### Finding the strain along [010] under uniaxial stress that gives SiGeSn2O8 (Cmmm) a chosen band gap

Suppose we want the band gap of SiGeSn2O8 (Cmmm) to be 1.200 eV, within 0.007 eV. At which strain along [010] under uniaxial stress does this happen? We find out through calculations with LDA, run in SIESTA 5.4.2. The structures used here were not relaxed with the same method but had been relaxed beforehand with PBEsol. Only -0.75, 0, +0.75 and +1.5 % are available as settings for the runs, and any answer must be chosen from among them.

We begin with a first run at 0 %, which gives 1.157 eV. This is too low, but from a single run we cannot yet tell which way to go, so we make a second run at +0.75 %. It gives 1.112 eV. The last two runs define a straight line that crosses the target at around -0.72 %. At -0.75 %, the closest setting to that, the result is 1.202 eV. This is close enough to 1.200 eV to count as a match, so no further runs are needed. In total we made three runs.